Which biaxial strain in the (001) plane brings Ba2ZrTiO6 (Pmm2) to the set minimum direct gap

For Ba2ZrTiO6 (Pmm2), the biaxial strain in the (001) plane is varied until the minimum direct gap is 2.728 eV within 0.020 eV. Each run is a PBEsol calculation in VASP. Runs are possible only at -3, -2, -1 and 0 %.

The first run, at 0 %, gives 2.682 eV. -1 % comes next, because the first run, made at an extreme setting, gave too low a value and left settings on one side only. Result: 2.737 eV. Target reached within the tolerance after two runs, so no further runs are needed.